Search over biaxial strain in the (0001) plane for a set volume per atom of ZnO (wurtzite)

Goal for ZnO (wurtzite): find the biaxial strain in the (0001) plane that gives a volume per atom of 11.71 Å³, to within 0.01 Å³. Runs are done in UPET 0.3.1 at the PET-MAD-S 1.6 level. Runs can be done only at -2.25, -1.5, -0.75 and 0 %.

The first setting tried is -1.5 %, which gives 11.62 Å³.

Current value too low. As stretching a crystal usually gives it more volume, 0 % is the setting to try now. It gives 11.80 Å³.

The last two runs, joined by a straight line, put the target near -0.75 %. Next is -0.75 %, the nearest available, with 11.71 Å³.

This meets the target of 11.71 Å³. Search ends.